Task: among 9 crystals with the Heusler structure, find one with a formation energy of -0.1378 eV/atom, within 0.0200 eV/atom. Each candidate is calculated in turn with LDA in CP2K 2026.2.

Earlier calculations provide the volume per atom. The table shows it for each candidate.

<table>
<tr><th>candidate</th><th>volume per atom (Å³)</th></tr>
<tr><td>Ti2MnCr</td><td>12.59</td></tr>
<tr><td>Ti2AlMo</td><td>15.05</td></tr>
<tr><td>LaCdHg2</td><td>23.73</td></tr>
<tr><td>TiCo2Bi</td><td>13.94</td></tr>
<tr><td>LaZnHg2</td><td>22.63</td></tr>
<tr><td>LaTlHg2</td><td>25.04</td></tr>
<tr><td>ZnNi2Cu</td><td>10.81</td></tr>
<tr><td>ZnCo2Ge</td><td>11.00</td></tr>
<tr><td>InNi2Ag</td><td>13.71</td></tr>
</table>

The rule for crystals with the Heusler structure is simple. A larger volume per atom mostly comes with a lower formation energy. So volume per atom guides the search.

1. The calculation for LaZnHg2 comes first. It gives a formation energy of -0.4306 eV/atom.
2. The result is below the target. We pick a crystal with a smaller volume per atom. This is Ti2AlMo, at 15.05 Å³. It gives -0.3593 eV/atom.
3. This is too low, so we need a smaller volume per atom. ZnNi2Cu has 10.81 Å³. Its result is -0.1393 eV/atom.

This crystal fits. The search stops here.